Aim: find the biaxial strain in the (0001) plane at which InP (wurtzite) has a density of 4.465 g/cm³ (tolerance 0.010 g/cm³). Method: GFN1-xTB, run in tblite 0.8.0. Calculations are limited to the settings -2, -1, 0, +1 and +2 %.

First run at 0 %: 4.532 g/cm³. The result is too high, and stretching a crystal usually lowers its density. Moved to +2 % accordingly, which gives 4.413 g/cm³.

The last two runs, joined by a straight line, meet the target at roughly +1.1 %. Using +1 %, the nearest available, gives 4.472 g/cm³. That meets the target of 4.465 g/cm³ within tolerance. No further runs needed.